Worked exercise: finding the share of Se replaced by S that gives ThSe3 (P2_1/m) a chosen lattice parameter c

Our target is a lattice parameter c of 9.066 Å for ThSe3 (P2_1/m), with a tolerance of 0.030 Å. The quantity to vary is the share of Se replaced by S. Calculations are done with rVV10 in VASP. The allowed settings are 0, 33.3, 50, 83.3 and 100 %, and no others.

A first calculation at 0 % yields 9.664 Å. The first setting lies at the end of the range. Its value is too high. So the search continues on the one side that is left, with 33.3 %. This gives 9.596 Å. The last step went the right way, but not far enough. We continue to 83.3 %. This gives 9.395 Å. The direction is correct. The step was too small, so we try 100 %. This gives 9.082 Å. The value matches the target within the tolerance. The search is complete after four runs.